# Strain along [1-100] under uniaxial stress and the volume per atom of W2Se3S (P3m1)

This section determines, by PET-MAD-S 1.6+D3(BJ) calculations in UPET 0.3.1, the strain along [1-100] under uniaxial stress for which the volume per atom of W2Se3S (P3m1) is 20.205 Å³, within 0.010 Å³. Calculations can be carried out only at the following settings: -0.75, 0, +0.75 and +1.5 %.

Starting at 0 %, the calculation gives 19.991 Å³.

At this stage the result was too low. It is known that stretching a crystal usually gives it more volume. Accordingly, the search moved to +1.5 %, where the calculated value was 20.199 Å³. This satisfies the tolerance. In total the search comprised two runs.